At which pressure does the lattice parameter a of AlCu2Ag (R-3m) reach 4.1669 Å, within 0.0070 Å? Calculations with PET-MAD-S 1.6 in UPET 0.3.1 answer the question. Calculations are available only at 0, 4, 8 and 16 GPa.

The calculation at 0 GPa, the first in the series, gives 4.2404 Å.

So far the value is too high. It is known that pressure usually shortens the lattice parameters, and this points to 8 GPa as the next setting. The calculation there gives 4.1620 Å.

Since the value is now within the tolerance, no further runs are needed. The search took two runs in all.

By interpolation between the runs, the setting for exactly 4.1669 Å is about 7.50 GPa.